Which of 9 crystals of four elements has a band gap of 5.733 eV, within 0.200 eV? The band gap is calculated with r2SCAN0 in the unnamed plane-wave code, one candidate at a time. The structures used here had earlier been relaxed with rVV10. The table gives the mean atomic mass, already known, for every candidate.

| candidate | mean atomic mass (u) |
|---|---|
| ScGe2SbSe5 (P3m1) | 79 |
| MnNiBr2Cl2 (C2/m) | 57 |
| MgMnBr2Cl2 (C2/m) | 52 |
| GeBi2Te2Se2 (R3m) | 129 |
| MnZnBr2Cl2 (C2/m) | 59 |
| MnCoBr2Cl2 (C2/m) | 57 |
| GeSb2Te2Se2 (R3m) | 104 |
| ScGe2SbS5 (P3m1) | 52 |
| ScGe2SbTe5 (P3m1) | 106 |

Earlier results for crystals of four elements link mean atomic mass and band gap: where the mean atomic mass is higher, the band gap is mostly smaller. This rule guides the search.

Calculated first, GeBi2Te2Se2 gives a band gap of 0.607 eV. The result is too low. Next is MnNiBr2Cl2, whose mean atomic mass is lower at 57 u, and it gives 4.469 eV. That is too low, so a crystal with a lower mean atomic mass comes next: MgMnBr2Cl2, with 52 u. It gives 5.636 eV. This crystal meets the target within the tolerance, which ends the search.